At which strain along [0001] under uniaxial stress does the volume per atom of Si5Ge6Pb (P3m1) come to 22.496 Å³, within 0.030 Å³? This is determined by calculations with PET-OMAD-S in UPET. Calculations are restricted to the settings -1.5, 0, +1.5 and +3 %.

At 0 %, the first calculation yields 22.681 Å³.

Status: the value is too high. It is known that stretching a crystal usually gives it more volume. Setting −1.5 % lies on the side this indicates, and its result is 22.497 Å³.

That meets the target of 22.496 Å³ within the set tolerance, so no further runs are needed.